At which biaxial strain in the (100) plane does the mean nearest-neighbour distance of GaAlAs2 (Cm) reach 2.414 Å, within 0.002 Å? We answered this with calculations using GFN1-xTB in tblite. The available runs are restricted to -1.6, -0.8, 0, +0.8 and +1.6 %, and intermediate settings were not computed.

Starting at 0 %, we obtain 2.436 Å.

So far the result is too high. Because stretching a crystal usually moves its atoms apart, the search continued with −0.8 % and obtained 2.425 Å.

A straight line through the last two runs reaches the target at about −1.60 %. The nearest available setting is −1.6 %, which gives 2.414 Å.

This is within the tolerance, which ends the search after three runs.